This search looks for the share of Ta replaced by Nb that brings the lattice parameter b of Ta2Se3 (P2_1/m) to 3.3483 Å. A deviation of up to 0.0030 Å is accepted. All runs use PET-OMAD-S in UPET. Calculations could be carried out at 0, 25, 50, 75 and 100 % and at no other settings.

We begin at 100 %. The result is 3.4030 Å. Since the first setting lies at one end of the range, a result that is too high leaves only one side open. The search moves to 50 %. This run gives 3.3736 Å. A straight line through the last two runs reaches the target at about 7 %. The nearest available setting is 0 %. It gives 3.3492 Å. The result falls within the tolerance. In total, the search took three runs.